**Search over strain along [001] under uniaxial stress for a target mean nearest-neighbour distance in CsZn4P3 (P4/mmm)**

The target is a mean nearest-neighbour distance of 2.613 Å for CsZn4P3 (P4/mmm), within 0.001 Å. To find the strain along [001] under uniaxial stress that gives it, runs with MACE-MPA-0 in MACE were made. Only the following settings are available for the runs: -1.2, 0, +1.2 and +2.4 %.

The first run, at 0 %, gives 2.610 Å. So far the value is too low. Since stretching a crystal usually moves its atoms apart, the next setting lies on the side that corrects this, and +2.4 % gives 2.617 Å.

Drawing a straight line through the last two results puts the target near +1.0 %, so the next run is at +1.2 %. It gives 2.613 Å. With this, the search is complete after three runs.